At what strain along [001] under uniaxial stress does the uniaxial stress of WSiGe (Cm) come to -6.261 GPa, within 0.600 GPa? To answer this, we ran calculations with PBEsol in VASP at a sequence of settings. The calculations could only be carried out at -1.6, -0.8, +0.8 and +1.6 %, so the answer has to be read from these settings.

At +1.6 %, the first calculation returned 5.942 GPa. The value obtained so far was too high, and since more stretching needs more tensile stress, the search moved to -0.8 %, which gave -3.251 GPa. Following a straight line through the previous two results, we expected to meet the target at about -1.59 %. The closest available setting, -1.6 %, gave -6.620 GPa. That is close enough to the target of -6.261 GPa, and no further runs were needed.